Calculations with PBEsol in GPAW are used to find the pressure at which the volume per atom of Si3Ge (Pmm2) comes to 20.54 Å³, allowing a deviation of 0.04 Å³. Only the settings 0, 1, 2, 3 and 4 GPa are accessible to calculation.

The first run, at 0 GPa, gives 20.77 Å³. The next run uses 2 GPa and gives 20.32 Å³. This setting was chosen because the value so far was too high, and pressure lowers the volume per atom. A straight line through the last two runs reaches the target at about 1.0 GPa. The nearest available setting is 1 GPa, which gives 20.54 Å³. This result agrees with the target of 20.54 Å³ within the tolerance, and the search ends after three runs.